**Screening of crystals that contain lead by Debye temperature**

Calculations with PET-OMAD-S in UPET 0.3.1 were made, one candidate at a time, to find which of 10 crystals that contain lead had a Debye temperature of 424 K within 9 K. The candidates, with their mean nearest-neighbour distance from earlier calculations, were as follows.

| candidate | structure | mean nearest-neighbour distance (Å) |
|---|---|---|
| AlPb3 | Cu3Au type | 3.392 |
| SiPb2 | Imm2 | 2.730 |
| CaPbTe2 | P4/mmm | 3.191 |
| Si5Pb | P2/m | 2.402 |
| ZnPb4TeSe4 | P3m1 | 2.793 |
| SnPb5Se2S4 | C2/m | 2.939 |
| HgPb3F8 | Pm-3m | 2.464 |
| Ba3PbF8 | Pm-3m | 2.608 |
| Pb4IBr7 | Cm | 3.022 |
| PbZrO3 | cubic perovskite | 2.241 |

For crystals that contain lead, a larger mean nearest-neighbour distance had mostly gone with a lower Debye temperature in earlier results, and this was used to decide which candidate to try. First, SnPb5Se2S4 was calculated: 202 K. This was too low, so a crystal with a smaller mean nearest-neighbour distance came next: PbZrO3, whose mean nearest-neighbour distance was 2.241 Å. It gave 421 K. This one fell within the tolerance and was taken as the result of the search for 424 K.